An electronic permittivity of 3.36, to within 0.05, is the aim of a search among 9 crystals that contain chlorine. Candidates are calculated one at a time with r2SCAN+D3(BJ)-ATM in the unnamed plane-wave code. Earlier calculations give the following values of the minimum direct gap for the candidates.

| candidate | minimum direct gap (eV) |
|---|---|
| SrCl2 (fluorite) | 5.99 |
| CaCl2 (R-3m) | 6.28 |
| CdCl2 (R-3m) | 4.37 |
| AlCl3 (C2/m) | 5.94 |
| Au2BrCl (I4_1md) | 2.06 |
| ZnCl2 (R-3m) | 5.10 |
| SbI3Cl8 (P-1) | 1.49 |
| NaCl (rock salt) | 6.06 |
| MgCl2 (R-3m) | 6.45 |

For crystals that contain chlorine, a larger minimum direct gap has mostly been found together with a lower electronic permittivity. The next candidate is chosen on this basis.

An electronic permittivity of 2.74 is obtained for the first candidate, MgCl2. Too low a value is obtained, so the search moves to a smaller minimum direct gap. For ZnCl2, with 5.10 eV, the result is 3.34. This crystal matches the target of 3.36, and the search is stopped.